At which biaxial strain in the plane normal to [001] does the volume per atom of AgRhS2O8 (C2/m) come to 11.93 Å³, within 0.02 Å³? The question is addressed by calculations with PBEsol, carried out in the unnamed code. Because the runs were restricted to -3.39, -3.06, -1.66 and 0 %, intermediate settings are not considered here.

The search begins at 0 %, where the result is 12.44 Å³. It is known that stretching a crystal usually gives it more volume. With the current value too high, the search therefore continues at -3.06 %, where the result is 11.98 Å³.

Drawing a straight line through the two most recent results puts the target near -3.39 %. The closest setting that can be used, -3.39 %, yields 11.93 Å³. With this value inside the tolerance, no further runs are needed.